Calculations with UPET 0.3.1, using PET-MAD-S 1.6, are performed candidate by candidate in order to find which of 12 crystals of three elements has a shear modulus of 43.7 GPa, within 6.0 GPa.

The mean nearest-neighbour distance of every candidate is already known from previous calculations. The values are as follows.

| candidate | mean nearest-neighbour distance (Å) |
|---|---|
| In8Sb3As5 (Pm) | 2.68 |
| LiYF4 (R-3m) | 2.22 |
| ZrWN2 (P-6) | 2.11 |
| Si7SnC8 (P3m1) | 1.90 |
| Mg2PbSe3 (P-3m1) | 2.82 |
| Sr3BiN (Pm-3m) | 2.83 |
| Pt2SiGe (Pmma) | 2.47 |
| NbMo2N3 (P6_322) | 2.19 |
| MgSiO3 (R-3) | 1.81 |
| Cs2PtCl6 (Fm-3m) | 2.63 |
| KNa3Ga6 (I4mm) | 2.78 |
| Mg3Te2Se (C2/m) | 2.85 |

Earlier results for crystals of three elements show that those with a larger mean nearest-neighbour distance mostly have a lower shear modulus, and this guides the choice of candidate.

The calculation for NbMo2N3, the first candidate, yields 164.8 GPa.

To lower the result, a candidate with a larger mean nearest-neighbour distance is needed, and Mg3Te2Se (2.85 Å) is calculated next, giving 33.8 GPa.

The value lies below the target, and KNa3Ga6, whose mean nearest-neighbour distance of 2.78 Å is smaller, is tried next. The result is 14.9 GPa.

Contrary to the rule of thumb, KNa3Ga6 has moved away from the target, and so the mean nearest-neighbour distance cannot be the only factor. We carry on with the remaining candidates. To raise the result, a candidate with a smaller mean nearest-neighbour distance is needed, and Cs2PtCl6 (2.63 Å) is calculated next, giving 7.0 GPa.

With Cs2PtCl6, the value has moved in the wrong direction, so factors other than the mean nearest-neighbour distance must play a part. The search goes on. The next candidate, Pt2SiGe, has a smaller mean nearest-neighbour distance, namely 2.47 Å, since the last result was too low. Its value is 40.2 GPa.

The target of 43.7 GPa is matched to within the tolerance, and the search among the crystals stops here.